### Determination of the biaxial strain in the (0001) plane at which Ga3InCd2O8 (R-3m) reaches a target band gap

This search determines the biaxial strain in the (0001) plane that brings the band gap of Ga3InCd2O8 (R-3m) to 1.893 eV, within 0.002 eV. Calculations use r2SCAN+D3(BJ) and are performed in GPAW. Structures used in these calculations had been relaxed with PBEsol. Runs are available only at the following settings: -1.2, 0, +1.2 and +2.4 %.

Starting at 0 %, the result is 1.888 eV. The value is too low, and the direction of change is not yet known. A second run at +2.4 % gives 1.793 eV. Reversing direction, the run at -1.2 % gives 1.894 eV. This value lies within the tolerance around the target of 1.893 eV, so the search stops here. Interpolating between the calculated points, 1.893 eV corresponds to a setting of about -1.00 %.